## Looking for the strain along [1-100] under uniaxial stress that gives InAs (wurtzite) the wanted density

Task: tune the strain along [1-100] under uniaxial stress until InAs (wurtzite) has a density of 5.410 g/cm³, within 0.005 g/cm³. All runs are PBE in GPAW. The available settings are limited to -2, -1, 0, +1 and +2 %, and the answer must be sought among these.

The first run, at 0 %, gives 5.357 g/cm³. With the value too low and knowing that stretching a crystal usually lowers its density, we step over to -2 %. That run gives 5.407 g/cm³. Close enough to 5.410 g/cm³, so we're done.